### Search over biaxial strain in its plane for a target electron affinity of Bi2Te2S (single layer)

Runs with PBE+D4 in VASP were carried out on Bi2Te2S (single layer) to find the biaxial strain in its plane that gives an electron affinity of 4.390 eV, within 0.030 eV. Calculations can be carried out only at the following settings: 0, +1, +2 and +4 %.

A first run was made at +4 %, giving 5.017 eV. The first run was made at an end of the available range, and the value obtained was too high. Only settings on one side therefore remain, and +1 % is used next. A value of 4.568 eV is obtained. Drawing a straight line through the last two results gives about -0.2 % for the target. At 0 %, the nearest setting available, 4.407 eV was found. This agrees with the target of 4.390 eV within the tolerance. The search is therefore completed, after three runs.

The runs reported so far are collected in the following table, in the order in which they were made.

| strain (%) | electron affinity (eV) |
|---|---|
| 4 | 5.017 |
| 1 | 4.568 |
| 0 | 4.407 |